**Selection from films with (10-10) faces on the basis of ionisation energy**

The aim was to find which of 8 films with (10-10) faces has an ionisation energy of 5.642 eV to within 0.050 eV. Candidates were calculated one after another with VASP 6.6.1 at the TPSS level. Prior to these calculations, all structures were relaxed at the PBEsol level. The following table lists the candidates together with their band gap, taken from earlier calculations.

```
candidate	crystal structure	film	band gap (eV)
BP(10-10)	wurtzite	11.0 Å	0.563
AlN(10-10)	wurtzite	13.5 Å	2.871
SiGe3(10-10)	P6_3mc	13.7 Å, H-capped	0.689
BaCl2(10-10)	P-62m	20.8 Å	4.834
Ga2InN3(10-10)	–	8 Å, In at the surface	0.332
Pb3SeS2(10-10)	P-3m1	14.6 Å	0.803
GaN(10-10)	–	8 Å, Ga at the surface	1.685
Mg2ZnO3(10-10)	P-3m1	10.4 Å	0.185
```

Among films with (10-10) faces, a larger band gap has been found in earlier results to go mostly with a higher ionisation energy, and the selection was guided accordingly.

The calculation for BP(10-10), chosen as the first candidate, yielded 4.967 eV. As the value was too low, GaN(10-10) was taken next because of its larger band gap of 1.685 eV. A value of 5.598 eV was obtained. This crystal matches the target of 5.642 eV within the tolerance and was accordingly taken as the result of the search.